**Which of the crystals that contain antimony has the wanted mean nearest-neighbour distance**

Task: pick out, from 14 crystals that contain antimony, one with a mean nearest-neighbour distance of 2.194 Å (within 0.030 Å). The mean nearest-neighbour distance comes from r2SCAN runs in the unnamed code, one crystal per run.

The table below gives the known mean atomic mass of each candidate.

| candidate | mean atomic mass (u) |
|---|---|
| Al4Sb3N (Cm) | 60.90 |
| GeBiSbTe4 (P2) | 130.54 |
| AlGa4Sb3P2 (Cm) | 73.31 |
| In7Sb6As (R3m) | 114.94 |
| Ga7SbAs8 (Pm) | 75.57 |
| AlSbAsN (P3m1) | 59.42 |
| Ba2ScSbO6 (P4/mmm) | 53.74 |
| CsWSbO6 (Imma) | 59.39 |
| Zr2CuSb3 (P-4m2) | 101.88 |
| NiCuAg4Sb2 (Pmm2) | 99.65 |
| AlIn3Sb3As (R3m) | 101.46 |
| In2CuAu2Sb (R3m) | 134.81 |
| InNi4Sn2Sb (I4/mmm) | 88.60 |
| AlGa2SbAs2 (Imm2) | 73.01 |

We use a rule from earlier results for crystals that contain antimony. A higher mean atomic mass usually comes with a larger mean nearest-neighbour distance. This guides the choice. We begin with NiCuAg4Sb2. It gives 2.788 Å. A lower mean atomic mass should bring the value down. So we try Ba2ScSbO6, at 53.74 u. The result is 2.184 Å. The search ends here. This crystal is the one.